## Search over biaxial strain in the (001) plane for a given mean nearest-neighbour distance of CoNiSi4 (P4/mmm)

The question addressed here is which biaxial strain in the (001) plane gives CoNiSi4 (P4/mmm) a mean nearest-neighbour distance of 2.277 Å, to within 0.001 Å. Runs are carried out with PBEsol in the unnamed code. Only the settings -4.5, -3, -1.5 and 0 % are available for these runs.

The first run, at −1.5 %, gives 2.291 Å. It is known that stretching a crystal usually moves its atoms apart. With the present value too high, the search therefore moves to −4.5 %, which returns 2.277 Å. The result is within tolerance, which concludes the search.